**Determination of the biaxial strain in the (001) plane required for a target strain normal to the plane in LaH2 (fluorite)**

The aim was to identify the biaxial strain in the (001) plane at which LaH2 (fluorite) has a strain normal to the plane of −1.143 %, within 0.100 %. To this end, PBEsol calculations were carried out with VASP. Only the settings -1, -0.5, +0.5 and +1 % could be sampled in the calculations.

At −1 %, a value of 1.153 % was obtained. The value obtained so far was too high. Since a crystal that is stretched in a plane usually gets thinner across it, the search moved to −0.5 %, which gave 0.574 %. A straight line through the last two runs reaches the target at about +0.98 %. The nearest available setting, +1 %, gave −1.136 %. This is within the tolerance, and the search was therefore ended.